For YN (rock salt), the shear strain ε_xy was sought at which the minimum direct gap equalled 0.85 eV to within 0.01 eV. All runs used r2SCAN in the unnamed plane-wave code. The calculations could be set up at 0, +0.29, +0.57, +0.86, +1.14, +1.43, +1.71 and +2 % and at no other settings.

The starting point was 0 %. The result was 0.98 eV.

Since the first run was already at the limit of the range and gave too high a value, the remaining settings all lay in one direction. +0.29 % was selected next. Result: 0.97 eV.

The change was in the right direction but too small. A run further on, at +0.57 %, gave 0.95 eV.

A linear estimate from the last two results put the target at about +1.97 %. The run was made at +2 %, the closest setting, and gave 0.85 eV.

The tolerance was met, and the search ended here.